Search of crystals of space group R-3m for a target mean nearest-neighbour distance

Which of 13 crystals of space group R-3m has a mean nearest-neighbour distance of 2.4325 Å within 0.0500 Å? Candidates are calculated one at a time with PBEsol in VASP.

The candidates and their known mean atomic mass values are as follows.

| candidate | mean atomic mass (u) |
|---|---|
| LiSbTe2 | 95.97 |
| Ga2SbF | 70.05 |
| Gd2TeSe | 130.27 |
| Y2Ga5N7 | 44.61 |
| LiZn | 36.16 |
| Fe2Ni3 | 57.55 |
| K2SrC2O6 | 25.98 |
| Ca3Gd2Mg3 | 63.46 |
| In2SbP | 95.59 |
| SrPb3 | 177.30 |
| Al2PN | 24.74 |
| Sc4CuAg3O8 | 43.44 |
| NaMn4O8 | 28.52 |

Guide for crystals of space group R-3m: a higher mean atomic mass mostly means a larger mean nearest-neighbour distance, according to earlier results.

Candidate 1: Gd2TeSe. Result: 2.9250 Å. To bring the value down, a crystal with a lower mean atomic mass is taken: In2SbP, at 95.59 u. Its result is 2.8102 Å. The last value is too high. Moving to a lower mean atomic mass, the next candidate is Ca3Gd2Mg3, with 63.46 u. It gives 3.2466 Å. The value for Ca3Gd2Mg3 is further from the target than before, which the rule of thumb does not predict. Other factors besides the mean atomic mass apply, and the search proceeds. Since the value exceeds the target, K2SrC2O6 is chosen next for its lower mean atomic mass of 25.98 u. Result: 1.6880 Å. A straight line through the last two results places the target at a mean atomic mass of about 43.88 u. Of the remaining candidates, Sc4CuAg3O8 is nearest, at 43.44 u, and gives 2.0150 Å. The last value is too low. Moving to a higher mean atomic mass, the next candidate is Fe2Ni3, with 57.55 u. It gives 2.4572 Å. This is the crystal sought, and the search ends.